The question is which shear strain between [001] and [100] gives Ba2YTi3O8 (P4/mmm) a mean nearest-neighbour distance of 2.124 Å, allowing 0.001 Å. It is settled by PET-OMAD-S calculations in UPET 0.3.1. The data cover the settings 0, +1.5, +3 and +4.5 % and no others.

Starting at +1.5 % yields 2.120 Å. Too low, and with only one point the trend is unknown. A run at +4.5 % gives 2.113 Å. The last two runs, joined by a straight line, point to roughly -0.2 %. 0 % is the closest setting available and yields 2.123 Å. That result meets the target of 2.124 Å within the tolerance, so no further runs are needed.

For reference, the runs appear here in the order in which they were made.

| strain (%) | mean nearest-neighbour distance (Å) |
|---|---|
| 1.5 | 2.120 |
| 4.5 | 2.113 |
| 0 | 2.123 |